**ZrHf2O6 (P-3m1): finding the pressure that gives the wanted effective electron mass**

Question: at which pressure does the effective electron mass of ZrHf2O6 (P-3m1) reach 1.08 mₑ, within 0.01 mₑ? Calculations with r2SCAN in VASP 6.6.1 are used to find out. Runs can be done only at 0, 5, 10 and 15 GPa.

Beginning with 0 GPa, the value comes out at 1.12 mₑ.

Too high on the first run, which already used an extreme setting. The remaining choices all lie on one side. Trying 5 GPa: 1.08 mₑ.

That is within the tolerance of the target, so the search stops here.